Finding a crystal with a set density among crystals that contain tin

Runs with vdW-DF-cx in VASP 6.6.1 are used to find a crystal with a density of 3.43 g/cm³, within 0.20 g/cm³. There are 11 crystals that contain tin to choose from, and they are calculated one at a time.

The candidates and their known mean atomic mass are listed below.

```
candidate          mean atomic mass (u)
AgAu2Sn (P-6m2)                   155.1
SiSn (R-3m)                        73.4
SnTeS (P3m1)                       92.8
SnC7 (P-43m)                       25.3
Cu2AgSn (P-6m2)                    88.4
SiSn (wurtzite)                    73.4
Si3Sn (Fmm2)                       50.7
Sn7C (P-43m)                      105.4
Ge5Sn3 (P3m1)                      89.9
SnSe2 (CdI2 type)                  92.2
Sn2AsI (R-3m)                     109.8
```

Among crystals that contain tin, a higher mean atomic mass mostly goes with a higher density. The search uses this to pick candidates.

A first calculation for Sn2AsI yields a density of 6.09 g/cm³.

The result is too high. So the search turns to a lower mean atomic mass. The choice is SiSn (R-3m), at 73.4 u. Its result is 4.52 g/cm³.

The straight line through the last two results points to a mean atomic mass of about 48.1 u. The next candidate is Si3Sn, at 50.7 u. Its value is 3.41 g/cm³.

This is within the tolerance. This crystal is the one sought.